# Which of the films that contain hafnium has the wanted surface energy

Here we search 12 films that contain hafnium for a surface energy of 1.8 J/m², allowing 0.1 J/m². The calculations use PBE in CP2K 2026.2 and treat one candidate at a time. The table below summarizes the mean nearest-neighbour distance of each candidate, taken from earlier calculations.

\begin{tabular}{lrrr}
\hline
candidate & crystal structure & film & mean nearest-neighbour distance (Å) \\
\hline
ZrHfSi2(100) & P2\_1/m & 10.6 Å & 2.622 \\
HfGeO4(001) & I4\_1/a & 10.4 Å & 1.851 \\
HfO2(100) & P4\_2/nmc & 7.1 Å & 2.001 \\
HfTi2N3(001) & Immm & 13.7 Å & 2.119 \\
Hf3Sb(0001) & P6\_3/mmc & 5.1 Å & 3.008 \\
HfTiN2(110) & P4/mmm & 8.7 Å & 2.102 \\
ZrHfTi2O8(010) & Imm2 & 10.1 Å & 1.920 \\
HfSnO4(100) & Cmmm & 6.7 Å & 2.016 \\
HfTiSi2(010) & P2\_1/m & 7.3 Å & 2.504 \\
HfGe2(001) & Cmcm & 9.4 Å & 2.682 \\
HfSiO4(10-10) & P6\_3mc & 5.1 Å & 1.698 \\
CaHfTeO2(100) & I4mm & 5.7 Å & 2.281 \\
\hline
\end{tabular}

To choose among the candidates, we use a trend seen in earlier results for films that contain hafnium: those with a larger mean nearest-neighbour distance mostly show a higher surface energy.

We start the search with ZrHfTi2O8(010) and obtain 0.8 J/m².

We are below the target, and a crystal with a larger mean nearest-neighbour distance comes next: ZrHfSi2(100), at 2.622 Å. Its result is 1.8 J/m².

That matches the target of 1.8 J/m², so this is the crystal we wanted, and the search is complete after two runs.